For WMoSi2Ge2 (C2/m), we are looking for the thickness of a film with (100) faces that gives a density of states near the Fermi level of 0.640 states/eV per atom within 0.030 states/eV per atom. Each run is a PBEsol calculation in VASP. We can carry out the calculations at 4, 8, 12 and 16 Å, and at no other settings.

The first run, at 4 Å, gives 1.022 states/eV per atom.

A value that is too high from the very end of the range narrows things down to one side. Our next run therefore used 8 Å, and it returned 0.648 states/eV per atom. We are now within the tolerance of the target, so no further runs are needed. In total the search took two runs.